# Matching a target formation energy within crystals of space group C222

Goal: among 9 crystals of space group C222, find one whose formation energy is -1.3274 eV/atom, allowing 0.1000 eV/atom either way. We run r2SCAN in VASP 6.6.1 for one candidate at a time.

For each candidate the mean atomic mass is already available:

\begin{tabular}{lr}
\hline
candidate & mean atomic mass (u) \\
\hline
Ti2NbWO8 & 41.7 \\
Zr3HfSe8 & 90.3 \\
Sn9Pb3O16 & 69.5 \\
WMo2Si6 & 60.5 \\
ZrHf2NbO8 & 55.8 \\
AlIn3Tl2Sb6 & 125.9 \\
HfVIr2O8 & 61.8 \\
AlGa2In3Sb6 & 103.5 \\
Nb2MoSi6 & 50.0 \\
\hline
\end{tabular}

To choose among the candidates, we lean on earlier results for crystals of space group C222. In those, a higher mean atomic mass mostly came with a higher formation energy.

We start with ZrHf2NbO8, which gives -3.5276 eV/atom. That is too low, so we pick a crystal with a higher mean atomic mass next: Zr3HfSe8, whose mean atomic mass is 90.3 u. It gives -1.4271 eV/atom. This is close enough to the target of -1.3274 eV/atom, so the search ends with this crystal after two runs.